The elastic constant C12 of 12 crystals of space group P-3m1 is computed candidate by candidate at the rVV10 level in the unnamed plane-wave code until a value of 38.9 GPa within 1.0 GPa is obtained.

The following table lists the candidates together with their mean nearest-neighbour distance, taken from earlier calculations.

\begin{tabular}{lr}
\hline
candidate & mean nearest-neighbour distance (Å) \\
\hline
Nb3SnS8 & 2.52 \\
NbSn3S8 & 2.56 \\
WMoSe4 & 2.57 \\
Al2Cd2Se5 & 2.54 \\
ZrPt3S8 & 2.45 \\
PtSn3Se8 & 2.73 \\
TaWS4 & 2.47 \\
MnGa2S4 & 2.32 \\
HgGe2Br6 & 2.87 \\
WTeSe & 2.65 \\
ZrSn3Se8 & 2.77 \\
In2GeBi2Te7 & 3.06 \\
\hline
\end{tabular}

The choice of candidates is guided by earlier results for crystals of space group P-3m1, in which those with a larger mean nearest-neighbour distance mostly show a lower elastic constant C12.

Calculation of the first candidate, PtSn3Se8, gives 36.2 GPa. The result lies below the target, and the next candidate is therefore WTeSe, whose mean nearest-neighbour distance is smaller at 2.65 Å. A value of 29.8 GPa is obtained. This result for WTeSe runs counter to the rule of thumb, so the mean nearest-neighbour distance cannot be the sole determining factor. The search continues with the remaining candidates. A smaller mean nearest-neighbour distance is sought next because the value is too low, and TaWS4, with a mean nearest-neighbour distance of 2.47 Å, gives 61.5 GPa. Taking a straight line through the preceding two results, a mean nearest-neighbour distance near 2.60 Å is predicted. Among the remaining crystals, WMoSe4 (2.57 Å) is nearest and yields 39.5 GPa. This result is within the tolerance, so this crystal was identified as the one sought.